The aim was to find, among 10 crystals of space group R-3m, one whose band gap is 4.0 eV to within 0.1 eV. I used HSE06 in VASP and calculated one candidate at a time. All calculations start from structures that I relaxed earlier with PBE. The mean atomic mass of each candidate is already known and is listed below.

| candidate | mean atomic mass (u) |
|---|---|
| CdPbTe2 | 143.70 |
| YAgS2 | 65.22 |
| LiScS2 | 29.00 |
| Mg8ZnCdO10 | 26.61 |
| CdPbS2 | 95.93 |
| Pb2TeS | 143.51 |
| HfSiO4 | 45.10 |
| InAlN2 | 42.45 |
| BaNb2Bi2O11 | 57.32 |
| CdPbSe2 | 119.39 |

For crystals of space group R-3m, earlier results indicate that a higher mean atomic mass mostly goes with a smaller value of band gap, and I chose the candidates with this in mind.

1. My first calculation was for InAlN2. The result is 2.8 eV.
2. The result lies below the target, so the next candidate was Mg8ZnCdO10, with a lower mean atomic mass of 26.61 u. Its result is 4.0 eV.

I therefore take this crystal as the answer to the search, after two runs in total.